# Searching over the strain along [010] under uniaxial stress for a wanted uniaxial stress of Sb2S3 (Pnma)

For Sb2S3 (Pnma), we want to find the strain along [010] under uniaxial stress at which the uniaxial stress comes to -1.25 GPa, within 0.10 GPa. We answer this with calculations using PBE+D3(BJ) in the unnamed plane-wave code. It helps to know from the start that runs are possible only at -1.5, -0.75, +0.75 and +1.5 % and at no setting in between.

To start, we run the calculation at -0.75 %. It gives -0.62 GPa. The value so far is too high. We know that more stretching needs more tensile stress, so the next setting should lie on the side this points to. We try -1.5 %, which gives -1.26 GPa. We have reached -1.25 GPa within the tolerance, and the search ends here. If we want exactly -1.25 GPa, interpolating between the runs gives a setting of about -1.488 %.